To find the biaxial strain in the (001) plane giving Sr2HfTiO6 (Fm-3m) a mean nearest-neighbour distance of 2.1513 Å (tolerance 0.0010 Å), a series of PET-MAD-S 1.6 calculations was run in UPET. Permitted settings for the runs: 0, +0.8, +1.6 and +2.4 %.

The search starts at 0 %, with a result of 2.1389 Å.

Stretching a crystal usually moves its atoms apart, and the value so far is too low. The next run accordingly uses +0.8 % and yields 2.1433 Å.

A linear estimate from the last two points puts the target near +2.25 %. The run at +2.4 %, the closest available setting, gives 2.1533 Å.

The target lies between the results at +0.8 % and +2.4 %, so the next run is at +1.6 %, between them. It gives 2.1481 Å.

Of the available settings, +1.6 % and +2.4 % are neighbours whose results lie on either side of the target of 2.1513 Å, both outside the tolerance. +2.4 % gives the closest value, 2.1533 Å. The target would be reached at about +2.09 % on a straight line between the two results.